r2SCAN+rVV10 calculations in VASP 6.6.1 locate the strain along [1-100] under uniaxial stress that gives W3Te4Se2 (P3m1) a uniaxial stress of 2.3 GPa, within 0.2 GPa. The available runs cover -1.6, -0.8, +0.8 and +1.6 % and no settings in between.

The first run, at −1.6 %, gives −2.5 GPa. The current result is too low, and more stretching needs more tensile stress. The search therefore tries +0.8 % next and obtains 1.2 GPa. A straight line through the last two runs reaches the target at about +1.51 %. The nearest available setting is +1.6 %, which gives 2.3 GPa. The target is met at +1.6 %, where the value is 2.3 GPa. The search uses three runs.